Which of 11 crystals of 5 elements comes to a minimum direct gap of 3.828 eV, give or take 0.100 eV? To find out, r2SCAN calculations in the unnamed plane-wave code are run for one candidate at a time. The table below lists the formation energy for each candidate, taken from earlier calculations.

| candidate | structure | formation energy (eV/atom) |
|---|---|---|
| KSrCO3F | P-6m2 | -2.6180 |
| ScHfTiCuO6 | R3 | -3.0657 |
| BaSrZrHfO6 | F-43m | -3.6006 |
| ZnAg2GeTe2Se2 | P1 | -0.3016 |
| Sc8Al2GaInN12 | P-1 | -1.6438 |
| BaNaZrBiO6 | F-43m | -2.4009 |
| Na12CuAgHg2O8 | Amm2 | -1.0984 |
| BaSrHfTiO6 | F-43m | -3.5258 |
| CsLiTaNbO6 | R3m | -2.6387 |
| SrCaTiSnO6 | Pmm2 | -2.9076 |
| BaSr2MgSn2O8 | P-3m1 | -2.4446 |

Earlier results for crystals of 5 elements show that those with a higher formation energy mostly have a smaller minimum direct gap, and this guides the choice of candidates. The crystal BaSr2MgSn2O8 comes first, and its minimum direct gap turns out to be 2.940 eV. As the result is too low, the search moves to a lower formation energy and takes SrCaTiSnO6 (-2.9076 eV/atom), which comes out at 3.839 eV. The result lies within the allowed deviation from the target, and this crystal ends the search.